# Al3NiCu (P3m1): setting the density by changing the pressure

This search looks for the pressure at which the density of Al3NiCu (P3m1) comes to 5.12 g/cm³, within 0.02 g/cm³. Each run uses PBEsol in SIESTA. Only the values 0, 2.5, 5 and 10 GPa can be sampled in the calculations.

The search begins at 0 GPa, which gives 4.79 g/cm³.

The value is too low at this point. We moved to 2.5 GPa, since pressure raises the density. The new value is 4.88 g/cm³.

A straight line through the last two runs reaches the target at about 9.2 GPa. The nearest available setting is 10 GPa, which gives 5.12 g/cm³.

This result lies close enough to the target of 5.12 g/cm³. The search stops after three runs.